This search seeks the biaxial strain in the (0001) plane at which the maximum zone-centre phonon frequency without LO shift of Cd3TeSe2 (P3m1) equals 212 cm⁻¹ within 1 cm⁻¹, computed with bond-order in LAMMPS. Calculations are available only at 0, +1, +2 and +3 %.

Starting at 0 % gives 219 cm⁻¹. The first run, at an extreme setting, gave a value too high, so only settings on one side remain. +2 % is next and gives 213 cm⁻¹. With this result within tolerance, the search for 212 cm⁻¹ ends.